The Fermi velocity of Zn2CoAg (P4/mmm) depends on the biaxial strain in the (001) plane, and the task is to find the setting at which it equals 4.61 ×10⁵ m/s within 0.03 ×10⁵ m/s. All calculations use PBE in VASP. It should be kept in mind that the runs are restricted to the settings -1, -0.5, 0, +0.5 and +1 %.

At 0 %, the first run gives a value of 4.75 ×10⁵ m/s.

Because the result is too high and a single run cannot reveal the direction to take, a further calculation follows at −0.5 %. It gives 4.62 ×10⁵ m/s. This is within the tolerance, and the search ends here after two runs.